At what pressure is the volume per atom of CoRh (P4/mmm) equal to 12.44 Å³, within 0.03 Å³? We settle this with CHGNet 0.3.0 calculations in the chgnet package. Calculations can be done at 0, 3, 6 and 12 GPa and at no other settings.

A first run at 0 GPa comes out at 12.62 Å³. So far the result is too high. We know that pressure lowers the volume per atom. That points us to 6 GPa, and this run gives 12.25 Å³. The last two runs, joined by a straight line, point to roughly 2.9 GPa. We take 3 GPa, the nearest option, which gives 12.42 Å³. That meets the target, so we stop after three runs.